Which of 16 crystals of two elements has a density of 4.0 g/cm³, to within 0.4 g/cm³? We calculate the density with SevenNet-l3i5 in SevenNet 0.13.0, one candidate at a time.

Before any calculation, we already know the mean atomic mass of each candidate, as listed below.

\begin{tabular}{lrr}
\hline
candidate & structure & mean atomic mass (u) \\
\hline
Si7Ge9 & P3m1 & 53 \\
NiBi & NiAs type & 134 \\
KBr & CsCl type & 60 \\
PdRu & P4/mmm & 104 \\
Co2Pd & CdI2 type & 75 \\
FeNi & WC type & 57 \\
CaF2 & rutile & 26 \\
Ni3Pt & Cu3Au type & 93 \\
SiSn & CsCl type & 73 \\
Co3Pt & Cu3Au type & 93 \\
Ta2W3 & R-3m & 183 \\
Al3Co & P4\_2/mnm & 35 \\
Li2O & Pn-3m & 10 \\
TaCr2 & P6\_3/mmc & 95 \\
NbB2 & P6/mmm & 38 \\
SnS2 & P6\_222 & 61 \\
\hline
\end{tabular}

To choose the next candidate, we use a trend seen in earlier results for crystals of two elements: where the mean atomic mass is higher, the density is mostly higher as well.

1. Our first candidate, TaCr2, has a density of 11.3 g/cm³.
2. Since we are above the target, we choose a crystal with a lower mean atomic mass. CaF2, at 26 u, gives 2.6 g/cm³.
3. By a straight-line estimate, we want a mean atomic mass of about 37 u. The remaining candidate closest to this is NbB2, at 38 u, and it gives 6.8 g/cm³.
4. Joining the last two results by a straight line, we expect the target at a mean atomic mass near 30 u. The closest remaining candidate is Al3Co (35 u), which gives 3.8 g/cm³.

This is the crystal we were looking for, and the search ends here after four runs.